### Mean nearest-neighbour distance of C (P6_3/mmc) as a function of biaxial strain in the (0001) plane

This section determines the biaxial strain in the (0001) plane at which the mean nearest-neighbour distance of C (P6_3/mmc) reaches 1.5617 Å, within 0.0020 Å, using MACE-MPA-0 calculations in MACE 0.3.16. Calculations are available only at the settings -2, -1, 0, +1 and +2 %.

The first run, at -2 %, gives 1.5228 Å. It is known that stretching a crystal usually moves its atoms apart. As the result so far is too low, the search moves to -1 %, where the value is 1.5359 Å. A linear estimate from the last two results places the target near +1.0 %. The closest setting available, +1 %, yields 1.5629 Å. This value lies within the tolerance of the target, so the search stops here.